We want the thickness of a film with (110) faces at which Li2O (antifluorite) has an ionisation energy of 4.880 eV. A deviation of up to 0.001 eV is acceptable. The calculations use PW91 in GPAW. The geometries come from an earlier relaxation with PBE. Only the settings 4.9, 8.2, 11.5 and 14.7 Å are open to us.

We begin at 4.9 Å. The result is 4.730 eV. The search starts at the edge of the range of settings. That first value is already too low. So every remaining candidate lies on one side. Next comes 8.2 Å. The result is 4.854 eV. The value moved toward the target but did not reach it. We continue to 11.5 Å, which gives 4.880 eV. The result is close enough to 4.880 eV. The search is complete after three runs.